For BN (P6_3/mmc), we look for the biaxial strain in the (0001) plane that brings the minimum direct gap to 3.562 eV, within 0.020 eV. The runs are done with rVV10 in Quantum ESPRESSO. Runs can only be done at -2, -1, 0, +1 and +2 %. Nothing in between is available.

The search begins at 0 %, with a result of 3.608 eV. Too high so far, and one run alone gives no direction. At +1 %, the second run yields 3.528 eV. Between the neighbouring settings 0 % and +1 % the result passes 3.562 eV, yet neither lands within the tolerance. +1 % is nearer, at 3.528 eV. By straight-line interpolation, the target would be reached at about +0.6 %.